# Screening crystals of four elements by mean nearest-neighbour distance

We searched 14 crystals of four elements for a mean nearest-neighbour distance of 1.73 Å within 0.04 Å, running r2SCAN in VASP on one candidate at a time.

Each candidate's mean atomic mass, known beforehand, is listed here.

```
candidate             mean atomic mass (u)
K2LiSbI6 (Fm-3m)                        97
Y3Al2In3N8 (Cm)                         49
Cd5PbSe4S2 (Cm)                         96
Ca2ZrHfO6 (Fm-3m)                       45
Si2Sn2SO7 (Cm)                          36
Ba4Zr5PbO15 (P4/mmm)                    58
Ba2ScRuO6 (Fm-3m)                       52
Cd4TeSe2S (P1)                          96
Mg5CdSe4S2 (Cm)                         51
Sc2FeRuO6 (R3)                          34
ZrTiSi2O8 (P321)                        27
Sr3HfSn2S9 (Cmmm)                       64
CuBiNF (P3m1)                           76
GaIn6As2P5 (I4mm)                       76
```

Earlier results for crystals of four elements showed that those with a higher mean atomic mass mostly had a larger mean nearest-neighbour distance, and this guided the choice.

1. The search began with Sr3HfSn2S9, at 2.63 Å.
2. The result was above the target, so ZrTiSi2O8 came next, at a lower mean atomic mass of 27 u. It gave 1.71 Å.

This was the crystal the search had been looking for, found after two runs.